Which pressure gives PbClF (P4/nmm) a mean nearest-neighbour distance of 2.6987 Å, within 0.0020 Å? To find out, we ran r2SCAN calculations in VASP at several settings. The available settings for this search are 0, 1, 2 and 4 GPa, so the answer has to be taken from these alone.

A first calculation at 0 GPa gives a value of 2.7195 Å.

With the value too high, the choice of the next setting follows from the fact that pressure usually brings the atoms closer together. Accordingly, 2 GPa is tried next, and it yields 2.6976 Å. This lies within the tolerance, which completes the search.